### Looking for the biaxial strain in the (10-10) plane that gives ZnS (P6_3mc) the wanted density

This search looks for the biaxial strain in the (10-10) plane that brings the density of ZnS (P6_3mc) to 3.90 g/cm³ (tolerance 0.01 g/cm³). Calculations use SevenNet-0 in SevenNet 0.13.0. The available settings are limited to 0, +1, +2 and +3 %, and the answer must be sought among these.

At 0 % the first run comes out at 4.00 g/cm³.

+2 % is the next setting to try, since the current value is too high and stretching a crystal usually lowers its density. It comes out at 3.90 g/cm³.

That matches 3.90 g/cm³ within the tolerance. Search finished.